# Which pressure gives LiAlO2 (R-3m) the wanted lattice parameter c

At which pressure does the lattice parameter c of LiAlO2 (R-3m) reach 14.203 Å, within 0.010 Å? We answer this with PBE calculations in CP2K. The choice of settings is limited to 0, 1.5, 3 and 4.5 GPa.

Starting at 0 GPa gives 14.356 Å.

So far the result is too high. We know that pressure usually shortens the lattice parameters. This points to 3 GPa as the next setting, which gives 14.208 Å.

The value is close enough to the target, so the search ends after two runs.